Target density for HfS2 (CdI2 type) and the biaxial strain in the (0001) plane that gets there

Aim: find the biaxial strain in the (0001) plane at which HfS2 (CdI2 type) has a density of 6.33 g/cm³, within 0.01 g/cm³. The runs use PBE+D3(BJ) in VASP 6.6.1. We can run at -0.8, 0, +0.8 and +1.6 % and at no other settings.

A first calculation at 0 % comes out at 6.24 g/cm³.

-0.8 % was chosen next because stretching a crystal usually lowers its density and the last value was too low. It comes out at 6.33 g/cm³. That is within the tolerance of the target, so the search stops here after two runs.